# Searching crystals of space group Cmc2_1 for a chosen minimum optical phonon frequency

We have 14 crystals of space group Cmc2_1 and want one with a minimum optical phonon frequency of 38 cm⁻¹, within 5 cm⁻¹. The minimum optical phonon frequency is calculated for one candidate at a time, with r2SCAN using the unnamed plane-wave code.

The table below gives the known mean atomic mass of each candidate.

```
candidate  mean atomic mass (u)
Ga3AsN2                    52.0
LuTaO4                     70.0
ScTaO4                     48.3
MgZn2Te3                   89.6
Li2GeO3                    22.4
Ag2SiTe3                  104.4
Ge2N2O                     37.9
Ti2N2O                     27.9
Zn2PN3                     34.0
WP2                        81.9
Mg2SbN3                    35.4
Ga3PN2                     44.7
CdHg2SeS2                 109.4
VZn2N3                     37.3
```

Among crystals of space group Cmc2_1, earlier results show a general pattern: where the mean atomic mass is higher, the minimum optical phonon frequency is mostly lower. This helps guide the search. We begin with VZn2N3. Its minimum optical phonon frequency comes out as 113 cm⁻¹. This is above the target. A higher mean atomic mass should help. WP2 has a mean atomic mass of 81.9 u, and its result is 163 cm⁻¹. Here the result for WP2 went the wrong way, against what the rule of thumb suggests. The mean atomic mass is therefore not all that counts. We continue with the search. Since the value exceeds the target, the next candidate is CdHg2SeS2, whose mean atomic mass is higher at 109.4 u. Its result is 23 cm⁻¹. A straight line through the last two results puts the target at a mean atomic mass of about 106.5 u. Of the remaining candidates, Ag2SiTe3 comes nearest, with 104.4 u, and gives 24 cm⁻¹. As the value falls short of the target, a crystal with a lower mean atomic mass is chosen next. This is MgZn2Te3, at 89.6 u, and the result is 37 cm⁻¹. That is close enough to 38 cm⁻¹, and the search ends with this crystal.